Which of 9 crystals of space group Fmm2 that contain oxygen has a band gap of 1.3 eV, within 0.1 eV? Candidates are calculated one at a time, using PBE in CP2K 2026.2. Structure relaxation used a different method: PBEsol.

Below, each candidate appears with its known mean atomic mass.

| candidate | mean atomic mass (u) |
|---|---|
| TiSi3O8 | 21.7 |
| Si3SnO8 | 27.6 |
| HfSi3O8 | 32.6 |
| Zr2HfSnS2O6 | 53.3 |
| Sr2Ca2Al6O13 | 27.2 |
| Li4CuAgAu2O4 | 54.8 |
| Zr2HfSnTe2O6 | 69.2 |
| Hf3SnO8 | 65.2 |
| Zr2HfSnSe2O6 | 61.1 |

The choice is guided by earlier results for crystals of space group Fmm2 that contain oxygen. There, a higher mean atomic mass usually means a smaller band gap.

The first candidate is Sr2Ca2Al6O13. Its band gap comes out at 3.7 eV.

The result is too high. Next is Li4CuAgAu2O4, with a higher mean atomic mass (54.8 u). It gives 1.3 eV.

This crystal fits the requirement. No further candidates are needed.